Calculations with CHGNet 0.3.0 in the chgnet package determine at which pressure the mean nearest-neighbour distance of SrTiNbSnO6 (F-43m) reaches 2.1425 Å, to within 0.0020 Å. Calculations are available only at 0, 2.5, 5 and 7.5 GPa.

At 0 GPa, the first run yields 2.1640 Å. It is known that pressure usually brings the atoms closer together. The value so far is too high, so the search continues with 2.5 GPa, which yields 2.1533 Å. The linear estimate from the last two runs is about 5.0 GPa. The closest setting available is 5 GPa, which gives 2.1438 Å. With 2.1438 Å at 5 GPa, the target is met after three runs.